# Finding the pressure for a target mean nearest-neighbour distance in WSnSe4 (P2/m)

At which pressure does the mean nearest-neighbour distance of WSnSe4 (P2/m) come to 2.5951 Å, within 0.0010 Å? This is answered with calculations in SIESTA 5.4.2, using optB88-vdW. The only settings that can be computed are 0, 1, 2 and 3 GPa.

We begin with a run at 3 GPa. This gives 2.5922 Å. The current value is too low. From physics, pressure usually brings the atoms closer together. The search therefore moves to 2 GPa. This run gives 2.5974 Å. The search ends without a match. The target 2.5951 Å falls between the results of the neighbouring settings 2 GPa and 3 GPa. Neither lies within the tolerance. The best of the two is 2 GPa, at 2.5974 Å. Interpolating linearly, the target would be reached near 2.4 GPa.